Volume per atom of SnPbI6 (R3) as a function of strain along [11-20] under uniaxial stress

At which strain along [11-20] under uniaxial stress does the volume per atom of SnPbI6 (R3) equal 41.310 Å³, within 0.020 Å³? MACE-MPA-0+D3(BJ) calculations in MACE are used to answer this. Runs are available at -2.4, -1.6, -0.8 and 0 % and at no intermediate or further settings.

The run at 0 % is the first and gives 41.540 Å³. It is known that stretching a crystal usually gives it more volume. With the current value too high, this points to -0.8 % as the next setting. The run gave 41.421 Å³.

A linear estimate based on the last two runs gives -1.55 %. This is rounded to the nearest available setting, -1.6 %, which gives 41.301 Å³. This meets the target within the tolerance. The search stops here, with three runs made in total.